### Finding the biaxial strain in the (001) plane that gives SiO2 (rutile) a set minimum direct gap

Task: find the biaxial strain in the (001) plane at which SiO2 (rutile) has a minimum direct gap of 5.384 eV ± 0.020 eV, using PBEsol in Quantum ESPRESSO. Only 0, +0.8, +1.6 and +2.4 % are available as settings for the runs.

At +1.6 %, the first result is 5.126 eV.

Too low. With a single point the direction is unknown, so we try +2.4 %, which gives 5.016 eV.

A linear estimate based on the last two runs gives about −0.28 %. The closest setting available is 0 %, with 5.372 eV.

That meets the target 5.384 eV within the tolerance. Search complete after three runs.